The target is a volume per atom of 16.73 Å³ for AgCl (CsCl type), with a tolerance of 0.20 Å³. The setting to be varied is the pressure. All runs use PBEsol in the unnamed plane-wave code. Only the settings -1, 0, 0.9, 4.5, 9, 15, 22.5 and 30 GPa can be computed. Values between them are not available.

At 15 GPa, the starting point, the value is 15.84 Å³. The current value is too low. We recall that pressure lowers the volume per atom. This points to 0 GPa as the next setting, and the calculation gives 18.48 Å³.

A straight line through the two latest results suggests about 9.94 GPa. Since 9 GPa is the nearest setting, we run there. It gives 16.64 Å³. This lies within the tolerance of the target, so the search ends.